At which biaxial strain in the (10-10) plane does the effective hole mass of Al5GaN6 (P31m) reach 0.785 mₑ, within 0.003 mₑ? mBJ calculations in VASP answer this. Relaxation of the structures had been done earlier, with LDA. Calculations are limited to the settings -1, 0, +1 and +2 %.

At 0 %, the first result is 0.793 mₑ. Too high. With a single point the direction is unknown, so we try +2 %, which gives 0.897 mₑ. Since the step went the wrong way, -1 % on the other side is next. It gives 0.785 mₑ. Done: -1 % gives 0.785 mₑ, within the tolerance.

Below are the runs described above, in order of execution.

```
strain (%)  hole mass (mₑ)
0                    0.793
2                    0.897
-1                   0.785
```